NiSi (Pnma): finding the right share of Ni replaced by Au for a target lattice parameter c

Task: tune the share of Ni replaced by Au until NiSi (Pnma) has a lattice parameter c of 5.72 Å, within 0.01 Å. All runs are PBE in the unnamed plane-wave code. The available settings are limited to 0, 6.25, 12.5 and 25 %, and the answer must be sought among these.

Run 1 at 6.25 % gives 5.65 Å. Too low so far. To see which direction helps, a second run at 0 %: 5.62 Å. The linear estimate says about 20.8 %. We ran the nearest available setting, 25 %, and got 5.85 Å. From a straight line through the two latest results, the target should be near 10.9 %. At 12.5 %, the closest option, the result is 5.72 Å. That matches 5.72 Å within the tolerance. Search finished.

Below is the full list of runs described above, kept in run order.

\begin{tabular}{lr}
\hline
share replaced (\%) & c (Å) \\
\hline
6.25 & 5.65 \\
0 & 5.62 \\
25 & 5.85 \\
12.5 & 5.72 \\
\hline
\end{tabular}